**Selecting from crystals of space group R-3m by formation energy**

Using optB88-vdW in VASP 6.6.1, we calculate the formation energy of one candidate after another from 14 crystals of space group R-3m until one comes within 0.07 eV/atom of -0.48 eV/atom. The following table shows the mean nearest-neighbour distance of the candidates, as found in earlier calculations.

```
candidate,mean nearest-neighbour distance (Å)
Ti2Co3Ir3,2.63
ScGaN2,2.18
Au5Pt3,2.87
GaIr,2.64
Ag5Pt3,2.84
AlSiS,2.34
Hf2CN,2.29
HfTaC2,2.27
Rh3Pb2S2,2.49
HfTiC2,2.23
Zn2N,2.14
Zr4TiN5,2.26
AlSiSe,2.43
AlSiTe,2.52
```

For crystals of space group R-3m, previous results indicate that the formation energy is mostly higher where the mean nearest-neighbour distance is larger. The search makes use of this when choosing the next crystal.

1. The first candidate is AlSiTe, whose formation energy comes out as -0.30 eV/atom.
2. Since the value exceeds the target, the next candidate should have a smaller mean nearest-neighbour distance. This is Rh3Pb2S2, at 2.49 Å, which yields -0.45 eV/atom.

This is the crystal that was sought, so the search stops after two runs.